The question addressed was which of 13 crystals that contain carbon would have a mean nearest-neighbour distance of 1.9113 Å with a tolerance of 0.0200 Å. Calculations with SevenNet-0 in SevenNet 0.13.0 were performed on one candidate at a time.

For all candidates, the mean atomic mass was available beforehand. The values are listed below.

```
candidate	mean atomic mass (u)
TaWCN (R3m)	97.70
ZrSi3C4 (P3m1)	27.94
TiSi2C3 (P6_3mc)	23.34
Zr2CO (R-3m)	52.61
Mn6AlSnC2 (P4/mmm)	49.93
Ta2CS (R-3m)	101.49
Hf2Ti2NbC2N3 (Imm2)	61.17
Nb2Cr2CN (P4mm)	52.64
ZrMoCN (R3m)	53.30
Hf2PC (P-3m1)	99.99
Nb3Ru2C2N3 (Amm2)	54.69
WC (WC type)	97.93
HfSi2C3 (P3m1)	45.12
```

The choice of candidates was guided by earlier results for crystals that contain carbon, in which the mean nearest-neighbour distance was mostly larger where the mean atomic mass was higher.

The search began with ZrMoCN, which gave a mean nearest-neighbour distance of 2.2035 Å. The value lay above the target, so the search moved to a lower mean atomic mass. For TiSi2C3, with 23.34 u, the calculation gave 1.9167 Å. At 1.9167 Å, the result for TiSi2C3 met the target of 1.9113 Å. In total, two runs had been made.